SCAN0 calculations in VASP are used to identify, among 8 crystals of three elements, a crystal whose band gap equals 1.984 eV within 0.200 eV. One candidate is calculated at a time. The geometries used here were obtained from an earlier relaxation with r2SCAN. The following table gives the mean atomic mass of each candidate, which is known in advance.

| candidate | structure | mean atomic mass (u) |
|---|---|---|
| NaPC | Pmmn | 22 |
| MgCd3O4 | Pmmm | 53 |
| Na2BrCl | P4/nmm | 40 |
| LiTaO3 | R3c | 47 |
| Al2GaAs3 | P3m1 | 58 |
| ZnGeO3 | R3c | 37 |
| Al3GaSb4 | R3m | 80 |
| TiZnF6 | R-3 | 28 |

Candidates are selected on the basis that, for crystals of three elements, earlier results mostly link a higher mean atomic mass with a smaller band gap.

1. For NaPC, chosen as the starting candidate, the band gap is found to be 4.106 eV.
2. Since this result is too high, a crystal with a higher mean atomic mass is selected next: Na2BrCl, with 40 u, which gives 6.873 eV.
3. This result for Na2BrCl runs counter to the rule of thumb, so the mean atomic mass cannot be the sole determining factor. The search continues with the remaining candidates. A higher mean atomic mass is sought next because the value is too high, and Al3GaSb4, with a mean atomic mass of 80 u, gives 1.891 eV.

This result is within the tolerance, so this crystal was identified as the one sought.